The task in this entry is to find the pressure at which the band gap of ZnCd3S4 (P-43m) comes to 1.93 eV, with a tolerance of 0.01 eV. I use r2SCAN in GPAW. Calculations can be done at 0, 1.5, 3, 4.5 and 6 GPa and at no other settings.

A first calculation at 3 GPa yields 1.83 eV. Too low. To find the direction I need a second point, and at 6 GPa I obtain 1.93 eV. This result lies close enough to 1.93 eV, and the search ends after two runs.